The task here is to pick out, from 8 films with (101) faces that contain silicon, one with a surface energy of 2.294 J/m² to within 0.050 J/m². The surface energy is calculated one crystal after another, using PET-OMAD-S in UPET. Here is the mean nearest-neighbour distance for each candidate, taken from earlier calculations.

```
candidate     crystal structure    film  mean nearest-neighbour distance (Å)
Ta2Si(101)               I4/mcm   7.8 Å                                2.567
TiV4Si3(101)             I4/mcm   8.5 Å                                2.450
Nb4CoSi(101)             P4/mcc   3.9 Å                                2.479
Hf2Si(101)               I4/mcm  10.0 Å                                2.686
CoIrSi4(101)             P4/mmm  12.8 Å                                2.287
CoNiSi4(101)             P4/mmm   9.3 Å                                2.280
WSi2(101)                I4/mmm   8.9 Å                                2.547
NiRuSi4(101)             P4/mmm   9.5 Å                                2.327
```

Guide for the choice: in earlier results for films with (101) faces that contain silicon, those with a larger mean nearest-neighbour distance mostly also have a higher surface energy. The first run is for CoNiSi4(101): 1.493 J/m². The result is below the target, so the next candidate should have a larger mean nearest-neighbour distance. Nb4CoSi(101) has 2.479 Å and comes out at 2.436 J/m². The last two results, joined by a straight line, point to a mean nearest-neighbour distance of about 2.449 Å. Among the candidates left, TiV4Si3(101) is nearest, with 2.450 Å, and gives 2.324 J/m². That is the one. Finished after three runs.